### Selecting one of the films that contain bismuth by its minimum direct gap

In this section, 13 films that contain bismuth were searched for one with a minimum direct gap of 1.1 eV to within 0.1 eV. The runs were made one after another with r2SCAN in VASP.

Values of the mean nearest-neighbour distance, known for each candidate from earlier work, are given in the table below.

| candidate | crystal structure | film | mean nearest-neighbour distance (Å) |
|---|---|---|---|
| Al2InBi2As(010) | Cm | 8.9 Å | 2.5842 |
| Al2GaBi3(010) | Imm2 | 20.2 Å | 2.7480 |
| Al3GaBiAs3(11-20) | R3m | 4.1 Å | 2.4327 |
| NbSi2BiO8(100) | I-4m2 | 3.4 Å | 1.7059 |
| CuBiSeO(100) | P4/nmm | 7.8 Å | 2.2662 |
| BiPO4(001) | Cmcm | 7.2 Å | 1.6640 |
| Ca2AuBi(110) | Heusler | 10.6 Å | 3.1367 |
| BiS2(001) | C2/m | 22.0 Å | 2.4091 |
| Ca4Bi2O(100) | I4/mmm | 4.7 Å | 2.6643 |
| Mg3Bi2(11-20) | P-3m1 | 4.7 Å | 2.8940 |
| KMgBi(100) | P4/nmm | 4.9 Å | 3.0518 |
| Bi2TeO2(101) | I4/mmm | 7.6 Å | 2.3434 |
| NbVBi2O8(100) | I-4m2 | 11.1 Å | 1.8697 |

Previous results had indicated that, among films that contain bismuth, a larger mean nearest-neighbour distance usually meant a smaller minimum direct gap, and candidates were chosen with this in view. Starting with Ca2AuBi(110), the calculation gave 0.6 eV. As the value was below the target, Mg3Bi2(11-20) was calculated next, having a smaller mean nearest-neighbour distance, 2.8940 Å. It gave 1.3 eV. A straight line through the two most recent results met the target at a mean nearest-neighbour distance of about 2.9633 Å. Since KMgBi(100) came nearest with 3.0518 Å, it was taken next and gave 1.1 eV. This crystal matched the target, and the search was complete after three runs.